Which of the 11 crystals of space group I-4m2 has a formation energy of −0.682 eV/atom, within 0.100 eV/atom? We calculate the formation energy of one candidate after another with SevenNet-l3i5 in SevenNet. Each candidate has already had its volume per atom calculated, and these earlier results are summarised below.

| candidate | volume per atom (Å³) |
|---|---|
| NdFeCoGe2 | 16.766 |
| ScGeSbS4 | 22.147 |
| SmGa3Pt | 19.045 |
| LaTa2AgO7 | 15.137 |
| ErAgSO | 17.895 |
| ZrHfGe2O8 | 12.005 |
| Hf2TiSiO8 | 11.636 |
| MnNiSb | 17.057 |
| GdPdRuSi2 | 17.055 |
| Ga3SbAs2 | 25.630 |
| MgHg2Te3 | 36.332 |

Among crystals of space group I-4m2, a larger volume per atom has mostly gone together with a higher formation energy in earlier results. This trend, which we apply only within crystals of space group I-4m2, guides our choice.

We start with GdPdRuSi2 and obtain a formation energy of −0.885 eV/atom. As this falls short, the next choice is ErAgSO, whose volume per atom of 17.895 Å³ is larger, and its result is −1.534 eV/atom. The result for ErAgSO does not follow the expected trend and lies further from the target. So the volume per atom is not all that counts, and the search goes on. Since the result is below the target, we turn to a crystal with a larger volume per atom, namely ScGeSbS4 (22.147 Å³). It gives −0.746 eV/atom. This crystal satisfies the target of −0.682 eV/atom, which ends the search.